Target for this search: a lattice parameter a of 3.681 Å for GePb3C2 (P3m1), within 0.005 Å, set by choosing the pressure. The runs are done with PBEsol+SOC in the unnamed code. For now, the runs are limited to the settings 0, 1, 2 and 3 GPa.

Starting at 0 GPa, the calculation gives 3.696 Å. The value so far is too high. Because pressure usually shortens the lattice parameters, the next run uses 2 GPa, which gives 3.650 Å. Following a linear estimate from the last two results, the target lies near 0.7 GPa, so the next run is at 1 GPa. It gives 3.671 Å. The search ends without a setting that meets the tolerance. Results for the neighbouring settings 0 GPa and 1 GPa bracket 3.681 Å, yet both miss it. Closest is 1 GPa, with 3.671 Å, and linear interpolation places the target near 0.6 GPa.